We look for the thickness of a film with (110) faces that brings the mean nearest-neighbour distance of ZnO (zinc blende) to 1.91 Å, within 0.01 Å, calculating each setting with PBE in Quantum ESPRESSO. We can only run the calculations at 4.9, 6.5, 8.2 and 9.8 Å.

Run one is at 6.5 Å. It gives 1.93 Å. Since the value is too high and one run cannot tell the direction, we also run at 9.8 Å. The result is 1.95 Å. Since the step went the wrong way, we run at 4.9 Å on the opposite side and get 1.91 Å. That result is close enough to the target of 1.91 Å, and we stop after three runs.